# Finding the share of Te replaced by S that gives Sn2Pb6Te3Se5 (Pm) a chosen volume per atom

For Sn2Pb6Te3Se5 (Pm), I searched for the share of Te replaced by S that gives a volume per atom of 28.69 Å³ within 0.20 Å³, using calculations with PBEsol in the unnamed code. The settings available to me were 0, 33.3, 66.7 and 100 %, and no others.

I started at 33.3 % and got 29.10 Å³.

Since the result was too high and a single run did not show the direction, I ran a second calculation at 100 %, which gave 26.84 Å³.

Because the target fell between the values at 33.3 % and 100 %, I picked 66.7 % as a point in between, which gave 27.97 Å³.

I found no setting that works. The neighbouring settings 33.3 % and 66.7 % give results on either side of 28.69 Å³, yet both are outside the tolerance. Of the two, 33.3 % comes closest with 29.10 Å³, and a linear estimate puts the target at about 45 %.